Calculations with r2SCAN in Quantum ESPRESSO are used to locate the biaxial strain in the (001) plane at which NaLiH2 (P4/mmm) has a minimum direct gap of 4.55 eV, within 0.01 eV. Before these calculations, all structures were relaxed with PBEsol. Calculations are available only at -2, -1, 0, +1 and +2 %.

The search starts at 0 %, where the result is 4.59 eV. Since the result is too high and its dependence on the setting is not yet known, a second run follows at +2 %. It yields 4.52 eV. A linear estimate from the last two runs places the target near +1.1 %. The closest setting that can be used is +1 %, and it yields 4.55 eV. This satisfies the tolerance around the target 4.55 eV, and the search concludes after three runs.